The task was to set the pressure so that Li2HfF6 (P-31m) had a minimum optical phonon frequency of 151.1 cm⁻¹, within 0.9 cm⁻¹. Calculations with PBEsol in Quantum ESPRESSO answered it. Runs were possible only at 0, 3, 6 and 9 GPa.

A first run at 9 GPa came out at 139.2 cm⁻¹. The first run sat at the edge of the available settings, and its value came out too low. That left one side to search. 3 GPa came next and gave 150.7 cm⁻¹. The result was close enough to the target of 151.1 cm⁻¹. The search ended after two runs.